The search covers 10 crystals of space group P-4m2, with the goal of a density of 7.759 g/cm³ within 0.500 g/cm³. One candidate at a time is calculated with rVV10, run in VASP 6.6.1.

The mean atomic mass of each candidate is known beforehand and appears in the table below.

| candidate | mean atomic mass (u) |
|---|---|
| HfSiGe2 | 88.0 |
| W7Mo | 172.9 |
| TaW7 | 183.5 |
| ZnCoS2 | 47.1 |
| ZnGaN2 | 40.8 |
| TaSiGe2 | 88.6 |
| ZrHfN2F2 | 56.0 |
| RuW7 | 173.5 |
| Pb2SO | 115.6 |
| Zn2SeS | 60.4 |

Previous work on crystals of space group P-4m2 indicates that a higher mean atomic mass usually accompanies a higher density. This relation helps decide which candidate to try next.

1. The first candidate is RuW7, and its density comes out as 17.437 g/cm³.
2. To bring the value down toward the target, we move to a lower mean atomic mass with HfSiGe2, whose mean atomic mass is 88.0 u. Its result is 5.653 g/cm³.
3. Joining the last two results with a straight line points to a mean atomic mass of about 103.3 u. Among those still untried, Pb2SO (115.6 u) is nearest, and its result is 8.106 g/cm³.

Its result matches the target of 7.759 g/cm³ within the tolerance, so the search stops after three runs with this crystal.